The effective hole mass of crystals of four elements and selection of a candidate with the target value

Among 12 crystals of four elements, the one with an effective hole mass of 1.47 mₑ, within 0.10 mₑ, was sought. The effective hole mass was calculated for one candidate at a time at the PBE level with VASP 6.6.1. Prior to these calculations, all structures were relaxed at the r2SCAN level. Earlier calculations provide the minimum direct gap for every candidate. These values are given below.

```
candidate           minimum direct gap (eV)
BaSr2Hf3O9 (P-3m1)                    3.958
Sr2TaInO6 (Fm-3m)                     4.268
Ba2TiPbO6 (P4/mmm)                    1.260
GeSnTeSe (R3m)                        0.454
CsLiMoS4 (F-43m)                      1.780
Li5PS4Cl2 (Amm2)                      2.889
YScInN3 (I4mm)                        0.678
LuScSi2O7 (C2)                        4.800
Zn2Pb3Te4Se (C2/m)                    0.438
MgCdSnO3 (Pmm2)                       0.922
LuInSi2O7 (C2)                        3.628
TiZnCu2Se4 (I-42m)                    0.562
```

Among crystals of four elements, a larger minimum direct gap has been found in earlier results to go mostly with a larger effective hole mass, and the selection was guided accordingly. For LuScSi2O7, the first candidate, the effective hole mass was calculated as 2.86 mₑ. This result is too high, so a crystal with a smaller minimum direct gap was chosen next: CsLiMoS4, whose minimum direct gap is 1.780 eV. It gave 1.26 mₑ. A crystal with a larger minimum direct gap was required, since the result was too low. For Li5PS4Cl2, with 2.889 eV, the calculation yielded 1.47 mₑ. With this value, the crystal sought was found, and no further candidates were examined.